This section describes a search among 12 crystals with the rock-salt structure for a density of 5.568 g/cm³ (tolerance 0.200 g/cm³). Candidates were calculated sequentially with PET-OMAD-S in UPET 0.3.1. The mean atomic mass of each candidate is already known and is listed below.

```
candidate  mean atomic mass (u)
GeC                        42.3
ScP                        38.0
TiAs                       61.4
YBi                       148.9
LaN                        76.5
HgS                       116.3
TiC                        29.9
ScSb                       83.4
NaBr                       51.4
KS                         35.6
VSi                        39.5
InS                        73.4
```

For crystals with the rock-salt structure, earlier calculations indicate that the density is mostly higher where the mean atomic mass is higher. This relation informed the order in which candidates were examined. Starting with TiC, the calculated density is 5.026 g/cm³. As the result falls short of the target, we turned to VSi, whose mean atomic mass is higher (39.5 u). The calculated value is 4.660 g/cm³. The result for VSi moved away from the target, contrary to the rule of thumb, so the mean atomic mass is evidently not the only factor. Being below the target, this result points to a higher mean atomic mass. NaBr, with 51.4 u, was therefore calculated next and gives 3.272 g/cm³. That NaBr lies further from the target than expected shows that the mean atomic mass is not all that matters. Being below the target, this result points to a higher mean atomic mass. ScSb, with 83.4 u, was therefore calculated next and gives 5.668 g/cm³. This crystal meets the requirement, and no further candidates were examined.